The density is to be calculated, candidate by candidate, for 9 crystals of space group Immm until one matches 13.19 g/cm³ within 0.30 g/cm³. All runs use BEEF-vdW in VASP 6.6.1.

Known values of mean atomic mass for the candidates are as follows.

| candidate | mean atomic mass (u) |
|---|---|
| La2TaN3O | 73.8 |
| Y2TaN3O | 59.5 |
| VCo2 | 56.3 |
| TaAl2N3O | 41.8 |
| VCu2 | 59.3 |
| VPt2 | 147.0 |
| Lu2TaN3O | 84.1 |
| Ti3CN2 | 30.6 |
| Zr3CN2 | 52.3 |

For crystals of space group Immm, a higher density has mostly been found together with a higher mean atomic mass, and the selection relies on this.

The first candidate is VCo2, with a density of 8.14 g/cm³. The value is too low. Next comes Lu2TaN3O, with a higher mean atomic mass of 84.1 u, giving 10.30 g/cm³. To raise the result, the search moves to a higher mean atomic mass with VPt2 (147.0 u), which gives 16.43 g/cm³. The search ends without a match. The results so far and the guiding rule place the wanted crystal at a mean atomic mass between 84.1 u and 147.0 u, yet no untried candidate lies in that interval. The closest result, 10.30 g/cm³, belongs to Lu2TaN3O.